The question for LaC2 (I4/mmm) is this: at which pressure does its lattice parameter c come to 6.48 Å, within 0.01 Å? Calculations with PBE in GPAW will tell us. The calculations, however, can be carried out only at 0, 4, 8 and 12 GPa, so any answer has to come from among these settings.

Starting at 0 GPa, we obtain 6.57 Å. We know that pressure usually shortens the lattice parameters. With the current value too high, this points us toward 4 GPa, and the run there gives 6.52 Å. The straight line through the two most recent runs crosses the target at about 7.2 GPa. Taking the closest available setting, 8 GPa, we find 6.47 Å. The result therefore lies close enough to the target of 6.48 Å, and we stop after three runs.